### ZnCdSeS (P3m1): finding the biaxial strain in the (0001) plane that gives the wanted strain normal to the plane

At what biaxial strain in the (0001) plane does the strain normal to the plane of ZnCdSeS (P3m1) reach 0.745 %, within 0.070 %? We answer this with PBE calculations in GPAW. The calculations can be done at -1, -0.5, +0.5 and +1 %. No other settings are available.

The first try is at +1 %, and it gives -0.688 %. The last value was too low. Since a crystal that is stretched in a plane usually gets thinner across it, the right move is toward +0.5 %. The result there is -0.345 %. Using a straight line through the last two runs, we expect the target near -1.09 %. The closest setting is -1 %, and it gives 0.697 %. That is within the tolerance, so the search stops here.